# Matching a target minimum optical phonon frequency among crystals of two elements

The question was which of 12 crystals of two elements had a minimum optical phonon frequency of 82.6 cm⁻¹, within 8.0 cm⁻¹. The minimum optical phonon frequency was calculated for one candidate at a time with PET-MAD-S 1.6 in UPET 0.3.1. For all candidates, the mean atomic mass was known beforehand:

\begin{tabular}{lr}
\hline
candidate & mean atomic mass (u) \\
\hline
HfO2 (P4\_2/mnm) & 70.2 \\
InPd7 (Fm-3m) & 107.5 \\
GePb (P-3m1) & 139.9 \\
Si9Sn (R3m) & 37.1 \\
NbAs (WC type) & 83.9 \\
Na2Au3 (Immm) & 127.4 \\
IrO2 (rutile) & 74.7 \\
Li2O (rutile) & 10.0 \\
W2Mo5 (R-3m) & 121.1 \\
RuSe2 (Pnnm) & 86.3 \\
VAl3 (I4/mmm) & 33.0 \\
Ag3Pt (Pmmm) & 129.7 \\
\hline
\end{tabular}

Earlier results for crystals of two elements showed that those with a higher mean atomic mass mostly had a lower minimum optical phonon frequency, and this guided the choice of candidates.

1. The first candidate was Na2Au3, whose minimum optical phonon frequency came out as 48.2 cm⁻¹.
2. Since the value fell short of the target, the next candidate was InPd7, with a lower mean atomic mass of 107.5 u. Its result was 81.9 cm⁻¹.

This crystal matched the target of 82.6 cm⁻¹, and the search was ended after two runs.